We calculate the density of 9 crystals of space group Pn-3m one by one with PBEsol in the unnamed plane-wave code until one lands within 0.2 g/cm³ of 9.3 g/cm³. The following table gives the mean atomic mass of every candidate.

| candidate | mean atomic mass (u) |
|---|---|
| Cd3As2 | 97.4 |
| Sn2O | 84.5 |
| Cu2O | 47.7 |
| Pb2Se | 164.5 |
| Mg2C | 20.2 |
| Pb2O | 143.5 |
| Ag2O | 77.2 |
| Zr2O | 66.1 |
| C2O | 13.3 |

Earlier results for crystals of space group Pn-3m show that a higher mean atomic mass mostly goes with a higher density. This guides the choice of the next candidate.

The search begins with Mg2C. Its density comes out at 1.8 g/cm³. Too low. The next choice is Pb2O, with a higher mean atomic mass of 143.5 u, and it returns 9.2 g/cm³. That result matches the target within the tolerance, and this crystal is the one the search looks for.